We look for the share of P replaced by Si at which B6AsP5 (Cm) has a maximum gap near the Fermi level of 1.006 eV, within 0.030 eV, using LDA calculations in CP2K. Calculations are available only at the following settings: 0, 6.67, 10 and 20 %.

A first calculation at 0 % yields 1.152 eV. Starting at an extreme setting gave a value above the target. The remaining candidates therefore all lie on one side, and 6.67 % is tried next. The result is 1.020 eV. The result is close enough to the target of 1.006 eV, and the search stops here.